For Zr2Hf3Se7S3 (P3m1), the question is which biaxial strain in the (0001) plane yields a strain normal to the plane of −0.20 %, within 0.04 %. The answer is sought through MACE-MPA-0+D3(BJ) calculations performed with MACE. Only the settings -1.5, -0.75, +0.75 and +1.5 % are accessible to the calculations.

At −0.75 %, the initial calculation yields 0.23 %. At this stage the result is too high. It is known that a crystal that is stretched in a plane usually gets thinner across it. The search therefore moves to +1.5 %, where the value is −0.42 %. A straight line through the last two runs reaches the target at about +0.74 %. The nearest available setting, +0.75 %, gives −0.22 %. This meets the target within the tolerance. The search concludes after three runs.